Which of 9 crystals that contain aluminium has a transverse speed of sound of 2.633 km/s, within 0.050 km/s? Candidates are calculated one at a time, using PET-OMat-S in UPET 0.3.1. Each candidate's mean atomic mass is listed below. No calculation is needed for it.

```
candidate,mean atomic mass (u)
AlCu3Pt4 (I4/mmm),124.74
BaSrTaAlO6 (F-43m),52.89
AlGaIn2As3P (Pmm2),72.76
NbAl3Mo4 (P4/mmm),69.71
AlCu2Mo (P4/mmm),62.51
Al2SnPbO6 (Fm-3m),47.59
AlB3Bi2As2 (Cm),78.40
AlGaIn3N5 (R3m),51.12
YAl2GaN4 (Cm),33.58
```

Earlier results for crystals that contain aluminium show a trend. Those with a higher mean atomic mass mostly have a lower transverse speed of sound. This guides the choice.

Candidate one is YAl2GaN4. Result: 3.750 km/s.

That is too high. The next candidate has a higher mean atomic mass: AlB3Bi2As2, at 78.40 u. It gives 2.625 km/s.

This crystal meets the target of 2.633 km/s. The search stops.